Screening crystals that contain germanium for a target band gap

Among 8 crystals that contain germanium, the search looks for one whose band gap comes to 1.87 eV, give or take 0.08 eV, calculating candidates one by one with LDA in FLEUR. The crystal structures used here had previously been brought to equilibrium with PBEsol. For every candidate, the mean atomic mass is known in advance and given in the following table.

```json
[
  {"candidate": "MnCoGe2 (C2/m)", "mean atomic mass (u)": 64.78},
  {"candidate": "Sc2CdAuGe2 (Pmm2)", "mean atomic mass (u)": 90.76},
  {"candidate": "Ti2SiGe (P-6m2)", "mean atomic mass (u)": 49.11},
  {"candidate": "SiGe3 (P-4m2)", "mean atomic mass (u)": 61.49},
  {"candidate": "TiNi3Si3Ge (Pm)", "mean atomic mass (u)": 47.60},
  {"candidate": "MgGeN2 (P3m1)", "mean atomic mass (u)": 31.24},
  {"candidate": "GeS2 (I-42d)", "mean atomic mass (u)": 45.58},
  {"candidate": "GeC (R-3m)", "mean atomic mass (u)": 42.32}
]
```

For crystals that contain germanium, previous calculations show that those with a higher mean atomic mass usually have a smaller band gap, and the search makes use of this trend.

The first candidate is GeS2, and its band gap comes out at 2.22 eV. Being too high, the result points towards a higher mean atomic mass, so Ti2SiGe is tried next. Its mean atomic mass is 49.11 u, and it yields 0.00 eV. That is too low, so the next candidate should have a lower mean atomic mass: TiNi3Si3Ge, with 47.60 u. It gives 0.00 eV. After three runs, the search ends without a match. Judging by the results gathered so far and the rule that steered the search, the crystal we are looking for should have its mean atomic mass somewhere between 45.58 u and 47.60 u, yet none of the candidates still untried falls in that window. The nearest result came from GeS2, at 2.22 eV.